# Finding the biaxial strain in the (0001) plane that gives HfTi4Se10 (P-3m1) the volume per atom I want

To find the biaxial strain in the (0001) plane at which HfTi4Se10 (P-3m1) has a volume per atom of 20.054 Å³ (within 0.060 Å³), I ran a series of PBE+D3(BJ) calculations with VASP. The choice is restricted to -3.6, -2.4, -1.2 and 0 %, since those are the only settings at which runs can be made.

A first calculation at -2.4 % comes out at 20.434 Å³.

At this point the result is too high. We know that stretching a crystal usually gives it more volume, so the search moves to -3.6 %, and that run gives 20.088 Å³.

That is within the tolerance of the target, so the search stops here.